A crystal with a set lattice parameter a among crystals of space group R3c that contain oxygen

Looking among 14 crystals of space group R3c that contain oxygen for a lattice parameter a of 5.053 Å within 0.040 Å. Lattice parameter a is calculated for one candidate at a time, with PET-OMat-S in UPET. Mean atomic mass, already known, for each candidate:

| candidate | mean atomic mass (u) |
|---|---|
| MgSiO3 | 20 |
| RuBiO3 | 72 |
| LiNbO3 | 30 |
| GaInO3 | 47 |
| NaNbO3 | 33 |
| CoSnO3 | 45 |
| ScAlO3 | 24 |
| SnPbO3 | 75 |
| TlNiO3 | 62 |
| TiMnO3 | 30 |
| HfZnO3 | 58 |
| TiIrO3 | 58 |
| ZnSiO3 | 28 |
| MnSnO3 | 44 |

Among crystals of space group R3c that contain oxygen, a higher mean atomic mass has mostly gone with a larger lattice parameter a in earlier results. The choice follows this. Beginning with TiMnO3, the result is 5.256 Å. The result is too high, so MgSiO3 follows, its mean atomic mass lower at 20 u. Result 4.886 Å. Linear estimate from the last two results: mean atomic mass about 25 u. Closest remaining is ScAlO3, at 24 u, giving 5.108 Å. The search ended without a match after three runs. From the results so far and the search rule, the wanted crystal should have a mean atomic mass between 20 u and 24 u, but no untried candidate falls in that range. The closest result was that of ScAlO3, at 5.108 Å.